In this example we search among 10 crystals of two elements. The goal is a mean nearest-neighbour distance of 2.63 Å, within 0.04 Å. We run r2SCAN calculations in VASP, one candidate after another. Each candidate has a known mean atomic mass. The following table lists them.

| candidate | structure | mean atomic mass (u) |
|---|---|---|
| Ir3Ge7 | Im-3m | 109 |
| RuGe2 | I4/mmm | 82 |
| LaP | NiAs type | 85 |
| MoP | rock salt | 63 |
| FeCo3 | P4/mmm | 58 |
| VSi2 | Fddd | 36 |
| Ta6C5 | C2/m | 104 |
| Cu2C | antifluorite | 46 |
| TaSi2 | Fddd | 79 |
| LaI | NiAs type | 133 |

Earlier work on crystals of two elements gives us a hint. If the mean atomic mass is higher, the mean nearest-neighbour distance is mostly larger as well. We follow this hint when choosing.

We start with Cu2C. The calculation gives 2.14 Å. The target is higher than this. We move to a crystal with a higher mean atomic mass. That is LaP, at 85 u. The result is 3.06 Å. By a straight line through the last two points, the target lies near 67 u in mean atomic mass. MoP (63 u) is nearest and gives 2.47 Å. A straight line through the last two results puts the target at a mean atomic mass of about 69 u. Of the remaining candidates, TaSi2 comes nearest (79 u), and it gives 2.53 Å. The result is below what we want. We turn to RuGe2, which has a higher mean atomic mass of 82 u. Its calculation gives 2.65 Å. That is a match. The crystal meets the target of 2.63 Å, and the search ends after five runs.